## Search for a target volume per atom among crystals of space group I4_1/amd

Which of 9 crystals of space group I4_1/amd comes to a volume per atom of 9.51 Å³, within 0.20 Å³, was determined through successive SevenNet-0+D3(BJ) calculations in SevenNet, one candidate per run.

The table below gives the known mean atomic mass of every candidate.

| candidate | mean atomic mass (u) |
|---|---|
| ScInN2 | 46.95 |
| ScAlN2 | 24.99 |
| LiScO2 | 20.97 |
| LuVO4 | 48.32 |
| ScPO4 | 23.32 |
| H2O | 6.00 |
| NaLaS2 | 56.51 |
| SiO2 | 20.03 |
| HfSiO4 | 45.10 |

Earlier results for crystals of space group I4_1/amd show that those with a higher mean atomic mass mostly have a larger volume per atom, and this trend guided the choice.

For ScPO4, the first crystal calculated, the volume per atom is 10.55 Å³. The value being too high, the search turns to LiScO2, which has a lower mean atomic mass (20.97 u). Its calculated value is 10.00 Å³. The result lies above the target, and the search moves to a lower mean atomic mass. For SiO2 (20.03 u) the calculation yields 8.55 Å³. The search ended without a match. Taken together, the results and the rule that guided the search place the sought crystal at a mean atomic mass between 20.03 u and 20.97 u, yet none of the remaining candidates falls within that interval. The closest value obtained was that of LiScO2, at 10.00 Å³.